Exercise: the biaxial strain in the (001) plane that gives AlGaIn2O6 (Cm) a chosen minimum direct gap

The minimum direct gap of AlGaIn2O6 (Cm) is to reach 1.419 eV, within 0.020 eV, by a suitable choice of biaxial strain in the (001) plane. Calculations with PBE in VASP find it. Only the settings 0, +1, +2 and +3 % can be used for runs.

At 0 %, the first run gives 1.740 eV.

Too high already at the end setting: this leaves only the settings on one side. Trying +2 % next gives 1.431 eV. Within tolerance at +2 %, with 1.431 eV. Total: two runs.